At which biaxial strain in the (001) plane does the mean nearest-neighbour distance of TiNiSi (Pnma) reach 2.374 Å, within 0.002 Å? You answer this with PBEsol calculations in the unnamed code. Only the settings -2, -1, 0, +1 and +2 % are available for runs.

The search begins at +2 %, which gives 2.395 Å. So far the result is too high. We know that stretching a crystal usually moves its atoms apart. This tells us which side to search, and the next run uses 0 %, which gives 2.375 Å. With this result the search is complete.